To find the pressure at which YCuSO (Pmm2) has a change in volume per atom of -11.92 % within 0.50 %, runs at several settings are calculated with AM05+U in VASP. Calculations are available only at 5, 10, 15 and 20 GPa.

The search begins at 10 GPa, which gives -8.77 %. Too high so far. A second run at 5 GPa is needed to see which way to go, and it gives -4.93 %. The last two runs, joined by a straight line, point to about 14.1 GPa. The nearest setting on offer is 15 GPa. It gives -11.97 %. This meets the target of -11.92 % within the tolerance, which ends the search.